# A crystal with the wanted volume per atom among crystals of space group C2/m that contain copper

We search 11 crystals of space group C2/m that contain copper for one with a volume per atom of 13.945 Å³, give or take 0.100 Å³, running MACE-MPA-0 in MACE for one candidate at a time.

Each candidate comes with a known mean atomic mass, as follows:

```
candidate	mean atomic mass (u)
Al2InCu3O6	38
Al4Cu3	43
Sc2InCu3O6	41
Zn4Cu	65
Cu2Pt	107
Mg5CuO6	23
Na2Cu2TeO6	36
YIn2Cu3O6	50
Cu2SO5	30
Ni2Cu5	62
AlInCu2O4	42
```

The choice follows a trend from earlier results: in crystals of space group C2/m that contain copper, the mean atomic mass and volume per atom mostly rise together, so a higher mean atomic mass points to a larger volume per atom.

The calculation for AlInCu2O4, our first pick, gives 12.307 Å³. Below target, so a higher mean atomic mass is next: Zn4Cu (65 u) gives 13.967 Å³. This crystal fits 13.945 Å³, so the search closes after two runs.